**Dependence of the strain normal to the plane of Si7GeSn2 (R3m) on biaxial strain in the (0001) plane**

For Si7GeSn2 (R3m), the biaxial strain in the (0001) plane was sought at which the strain normal to the plane equals -1.17 % to within 0.10 %, using VASP 6.6.1 with r2SCAN. Calculations are available only at -3, -1.5, +1.5 and +3 %.

At +1.5 %, the first calculation yielded -0.59 %.

Because a crystal that is stretched in a plane usually gets thinner across it, a result that is too high indicates on which side the next setting lies. +3 % was therefore run, giving -1.13 %. The target of -1.17 % is thereby met within the tolerance, and the search was stopped.